We look for the biaxial strain in the (0001) plane at which SiC (wurtzite) has a minimum direct gap of 4.861 eV. A deviation of up to 0.020 eV is accepted. Each run is a G0W0@PBE calculation with VASP 6.6.1. We did not relax the structures again here. They had already been relaxed with PBEsol. The list of possible settings is fixed: 0, +1, +2 and +3 %. Runs at other settings are not possible.

We start at +2 %. The result is 4.702 eV.

We are below the target. With one point the direction is unclear, so the next run is at +3 %. It yields 4.552 eV.

The last two runs suggest, by a straight line, a setting of about +0.9 %. The closest we can use is +1 %. It gives 4.849 eV.

This matches 4.861 eV within the tolerance. No further runs are needed.